This search goes through 10 crystals that contain arsenic to find one with a density of 5.402 g/cm³ within 0.060 g/cm³. Candidates are calculated one by one using MS2 in GPAW.

Before starting, here is the mean atomic mass of every candidate, taken as known.

```
candidate,structure,mean atomic mass (u)
BAs,wurtzite,43
MgGeAs2,I-42d,62
GaAs,zinc blende,72
GaAlAs2,Cm,62
GaInAs2,P3m1,84
MgGeAsP,I2_12_12_1,51
Ga3SbAs2,P3m1,80
CdGeAs2,I-42d,84
GaIn2As2P,Imm2,80
Rh2As,antifluorite,94
```

Among crystals that contain arsenic, a higher mean atomic mass mostly goes with a higher density, according to earlier results. That helps us decide which candidate to try.

Our first candidate, GaAlAs2, gives a density of 4.457 g/cm³. To bring the result up, we choose GaAs, whose mean atomic mass of 72 u is higher. Its result is 5.224 g/cm³. Since the result is too low, the next candidate should have a higher mean atomic mass. We take Ga3SbAs2 (80 u) and get 5.360 g/cm³. With this result, the crystal we were after has been found.